# Locating a crystal with a given Drude plasma energy among crystals of two elements

In this exercise, the Drude plasma energy of 11 crystals of two elements is calculated one candidate at a time, using LDA in FLEUR, until one comes within 0.2 eV of 6.4 eV. Before these calculations, all structures were relaxed using PBEsol. Earlier calculations give the Fermi velocity of each candidate, as listed in the table below.

| candidate | mean Fermi velocity (×10⁵ m/s) |
|---|---|
| TaAl (P4/mmm) | 6.052 |
| ZrH2 (I4/mmm) | 4.522 |
| SnAs (rock salt) | 14.850 |
| WC (WC type) | 5.349 |
| CaPd (CsCl type) | 6.291 |
| TiC (rock salt) | 5.562 |
| CuPt (R-3m) | 7.494 |
| NbC (rock salt) | 8.163 |
| AlCu (WC type) | 8.512 |
| NbRh (P4/mmm) | 6.162 |
| NiW (P4/mmm) | 4.258 |

In earlier results for crystals of two elements, crystals with a higher Fermi velocity have usually had a higher Drude plasma energy. The search makes use of this trend.

First, CuPt is calculated, giving a Drude plasma energy of 7.1 eV.

The value lies above the target, and the next choice is therefore NbRh, with a lower Fermi velocity of 6.162 ×10⁵ m/s. Its result is 7.7 eV.

Against expectation, the result for NbRh is further from the target. This shows that the Fermi velocity alone does not determine the outcome. We continue the search. To bring the value down, we pick a crystal with a lower Fermi velocity: NiW, at 4.258 ×10⁵ m/s. This gives 6.6 eV.

The target of 6.4 eV is met within the tolerance, so this is the crystal we wanted.